This search aims to find the biaxial strain in the (001) plane at which LiLaTiO4 (P4/nmm) attains a minimum direct gap of 2.91 eV, to within 0.01 eV, using r2SCAN+SOC calculations in the unnamed code. All structures had previously been relaxed with PBE, a different method from the one used for the properties. Runs were possible at -2.25, -1.5, -0.75 and 0 % and at no other settings, which limits the question to these points.

Starting at 0 %, the calculation returns 2.82 eV.

With the first run at a limit of the range and its value too low, the search could move in one direction only. It turned next to -0.75 %, and the result was 2.84 eV.

The direction was right, the distance not yet sufficient, so the next run at -1.5 % gives 2.87 eV.

A linear estimate from the last two runs points to about -2.50 %, so we run at -2.25 %, the closest available setting, and obtain 2.91 eV.

That is close enough to the target of 2.91 eV, and the search is complete after four runs.